**Setting the lattice parameter a of GaTe (single layer) by variation of share of Te replaced by Se**

The aim was to find the share of Te replaced by Se at which the lattice parameter a of GaTe (single layer) reached 4.038 Å, within 0.020 Å. This was determined by calculations with PBE in GPAW 26.7.0. No settings other than 0, 33.3, 50, 83.3 and 100 % could be used for the runs.

At 100 %, the initial calculation yielded 3.822 Å. Because the opening run sat at an extreme of the range and its result fell short of the target, the search continued from the one side left open. Setting 83.3 % was tried next and yielded 3.879 Å. A straight line through the last two results reached the target at about 37 %. The nearest available setting was 33.3 %, which gave 4.040 Å. This met the target of 4.038 Å within the tolerance, and no further runs were made.